## Locating the pressure at which ZrH (P4_2/mmc) reaches a set lattice parameter a

Using Quantum ESPRESSO with PBE, we vary the pressure for ZrH (P4_2/mmc) until its lattice parameter a comes to 3.199 Å, within 0.006 Å. Calculations can be done at 0, 3, 6 and 12 GPa only, which sets the resolution of the answer.

The first run, at 0 GPa, gives 3.229 Å.

Setting 3 GPa is tried next and gives 3.198 Å. The choice follows from the last result being too high, since pressure usually shortens the lattice parameters.

That meets the target of 3.199 Å within the tolerance. The search ends after two runs.